Which share of Ta replaced by Nb brings the volume per atom of Ta2O5 (Pbam) to 17.19 Å³, within 0.01 Å³? r2SCAN calculations in the unnamed plane-wave code are made at several settings to find out. Runs are available only at 0, 25, 50, 75 and 100 %.

The first run, at 75 %, gives 17.23 Å³. Too high, but the direction is not yet known, so the next run is at 50 %. It gives 17.26 Å³. The last step went the wrong way, so the next run is on the other side, at 100 %. It gives 17.19 Å³. This is within the tolerance. The search ends after three runs.